Find, with PBE+D3(BJ) in VASP, the pressure that gives Nb2PbBi2O9 (I4/mmm) a mean nearest-neighbour distance of 2.101 Å within 0.002 Å. The search is restricted to the settings 0, 4, 8 and 16 GPa.

The first run, at 0 GPa, gives 2.113 Å. The value is too high. Since pressure usually brings the atoms closer together, the next setting is 8 GPa, which gives 2.089 Å. A straight line through the last two runs reaches the target near 4.0 GPa. The nearest available setting, 4 GPa, gives 2.101 Å. This meets the target: 4 GPa gives 2.101 Å, after three runs.